Which of 17 crystals that contain lead has an effective electron mass of 0.500 mₑ, within 0.030 mₑ? To answer this, we calculate the effective electron mass with GLLB-SC in GPAW, one candidate at a time. These calculations start from structures that had been relaxed with rev-vdW-DF2, not with the method used for the values themselves.

We begin with what is already known. Earlier calculations provide the band gap for every candidate, and these values are collected here.

```
candidate           band gap (eV)
Sn2Pb2Se3S (Pm)             1.433
Pb2AsI (Amm2)               0.707
SnPbO3 (P4mm)               2.862
PbBr2 (R-3m)                4.518
SiPbP2 (R3m)                0.757
Ge3PbSe2S2 (Imm2)           0.713
PbBi2Sb2Te7 (P3m1)          0.522
PbZrO3 (P4mm)               4.273
SnPbCl4 (C2/m)              4.301
CdPbSe2 (Pmn2_1)            0.300
SnPbBr4 (C2/m)              3.732
BaSn2PbF8 (C2/m)            6.383
Pb2SO (P-4m2)               1.109
SrPbSbI (R3m)               2.104
ZnPbO2 (P4mm)               3.188
ZnPbTe2 (P3m1)              0.585
CdPbTe2 (Pmn2_1)            1.182
```

For crystals that contain lead, a larger band gap has mostly gone together with a larger effective electron mass in earlier results. We use this to decide which candidate to try.

First we calculate SrPbSbI and obtain 0.338 mₑ. As the value falls short of the target, a crystal with a larger band gap is chosen next. This is ZnPbO2, at 3.188 eV, and the result is 0.384 mₑ. Joining the last two results with a straight line points to a band gap near 5.922 eV. The closest remaining candidate is BaSn2PbF8, at 6.383 eV, which yields 1.334 mₑ. A linear estimate from the two most recent results suggests a band gap of roughly 3.578 eV. The closest candidate left is SnPbBr4, at 3.732 eV, which yields 0.514 mₑ. This crystal therefore meets the target, and the search stops after four runs.